Wanted is the strain along [001] under uniaxial stress at which the mean nearest-neighbour distance of Si8GeSn6C (Cm) comes to 2.3688 Å, give or take 0.0004 Å. The answer comes from calculations with PBE in GPAW. Runs are possible only at 0, +0.8, +1.6 and +2.4 %.

At 0 %, the first calculation gives 2.3660 Å. So far the value is too low. It is known that stretching a crystal usually moves its atoms apart. This points to +0.8 % as the next setting. The result is 2.3689 Å. This is within the tolerance. The search ends. Interpolation between the runs puts exactly 2.3688 Å at about +0.772 %.